# Adjusting the pressure to obtain a target lattice parameter b for Ge2Sn4Te3Se3 (P2/m)

Calculations with PBEsol in VASP were used to establish the pressure at which Ge2Sn4Te3Se3 (P2/m) attained a lattice parameter b of 4.1940 Å, with a tolerance of 0.0050 Å. The grid of settings comprised 0, 1, 2 and 4 GPa only.

At 0 GPa, the initial calculation yielded 4.2323 Å. The value obtained so far was too high. Since pressure usually shortens the lattice parameters, the next run used 2 GPa, which gave 4.1844 Å. With the target between the values obtained at 0 GPa and 2 GPa, a run at the intermediate setting 1 GPa was performed, yielding 4.2079 Å. The settings 1 GPa and 2 GPa are neighbours, and the target of 4.1940 Å lay between their results. Neither result fell within the tolerance, so the search ended without a match. The closest was 2 GPa at 4.1844 Å. A linear estimate between the two put the target near 1.6 GPa.